I looked for the strain along [001] under uniaxial stress at which HfC (rock salt) has a basal-plane phonon-limited resistivity at 300 K of 12.73 μΩ cm, allowing 0.07 μΩ cm either way, using PBEsol in the unnamed plane-wave code. As it stands, we can compute results at -3, -1.5, +1.5 and +3 % and at no other settings.

The starting point was +1.5 %, where the result was 13.81 μΩ cm.

This value is too high. As one run does not show which way to go, I tried -3 % next, which gave 12.75 μΩ cm.

With this result the target is met within the tolerance, after two runs.